Selecting a crystal with a prescribed band gap from crystals of three elements

This section searches 10 crystals of three elements for a band gap of 0.625 eV, with a tolerance of 0.060 eV. Each candidate is calculated in turn with PBEsol using GPAW. All calculations start from structures relaxed beforehand with r2SCAN+rVV10. The table below lists each candidate together with its mean atomic mass, which is known beforehand.

```
candidate  structure  mean atomic mass (u)
HfPdS4          P2/m                  68.9
Ge3PbTe4          Pm                 116.9
ZnSnO2          P4mm                  54.0
InBN2          P-6m2                  38.4
GaBN2          P-6m2                  27.1
GeSnSe2       Pmc2_1                  87.3
ReMo3Se8        Pmm2                  92.2
SnPS3            R-3                  49.2
Ge4Se3S           Pm                  69.9
GeSn3C2         P3m1                  75.5
```

Within crystals of three elements, earlier results link a higher mean atomic mass to a smaller value of band gap in most cases. The candidates are chosen accordingly. The first candidate is ZnSnO2, with a band gap of 1.445 eV. This result is too high, so the next candidate has a higher mean atomic mass: GeSnSe2, with 87.3 u. It gives 0.617 eV. With this result the search for a crystal matching 0.625 eV is complete.